From 12 crystals that contain lithium, a crystal with a minimum direct gap of 1.58 eV, within 0.10 eV, was sought. Each candidate was calculated individually with PBEsol in VASP. Previously calculated values of the mean nearest-neighbour distance for the candidates are summarised below.

| candidate | structure | mean nearest-neighbour distance (Å) |
|---|---|---|
| Cs2LiInBr6 | P4/mmm | 2.86 |
| Li2VCo3O8 | R-3m | 1.89 |
| NaLiCu2O2 | Immm | 1.92 |
| Li2HfN2 | P-3m1 | 2.09 |
| LiBeN | P2_1/c | 1.77 |
| NaLi3H8N4 | I-4 | 1.32 |
| LiY3TeSeS3 | P-6 | 2.51 |
| LiCuO | Cmcm | 1.84 |
| LiRePb2O6 | Fm-3m | 2.09 |
| NaLiTa2Ge2O10 | C2 | 1.85 |
| LiGaAs2O7 | C2 | 1.75 |
| LiZnPO4 | Pnma | 1.70 |

Earlier results for crystals that contain lithium showed that those with a larger mean nearest-neighbour distance mostly had a smaller minimum direct gap. This guided the choice of candidates. The initial candidate, NaLi3H8N4, gave a minimum direct gap of 2.77 eV. The next candidate, LiZnPO4, was chosen for its larger mean nearest-neighbour distance of 1.70 Å, because the previous value was too high. It gave 4.14 eV. The result for LiZnPO4 moved away from the target, against the rule of thumb, so the mean nearest-neighbour distance did not determine the outcome by itself. The search continued. As the last result was too high, the search moved to a larger mean nearest-neighbour distance and took LiY3TeSeS3 (2.51 Å), giving 1.57 eV. This crystal was therefore the one sought, and the search ended.